## The Fermi velocity of crystals of space group R-3m that contain nickel and a search for a chosen value

Which of 10 crystals of space group R-3m that contain nickel has a Fermi velocity of 7.0 ×10⁵ m/s, within 0.2 ×10⁵ m/s? To find out, we calculate the Fermi velocity with revTPSS in VASP 6.6.1, one candidate at a time. Before these calculations, the structures had been relaxed with another method, PBEsol.

For each candidate we already know the mean atomic mass, as the following table shows.

```
candidate  mean atomic mass (u)
NiCuRu2                    81.1
FeNi3                      58.0
NiCu2Ag                    73.4
Al2NiAg                    55.1
NiCu3                      62.3
NiAgRu2                    92.2
CoNi                       58.8
Al3Ni                      34.9
FeNi                       57.3
NiPd                       82.6
```

Among crystals of space group R-3m that contain nickel, earlier results show that the Fermi velocity is mostly lower when the mean atomic mass is higher. This guided which candidate we tried. The calculation for CoNi, the first candidate, gives 3.6 ×10⁵ m/s. That is too low. The next candidate should have a lower mean atomic mass, so we choose Al3Ni, with 34.9 u, and obtain 7.1 ×10⁵ m/s. With this result the crystal meets the requirement, and the search stops.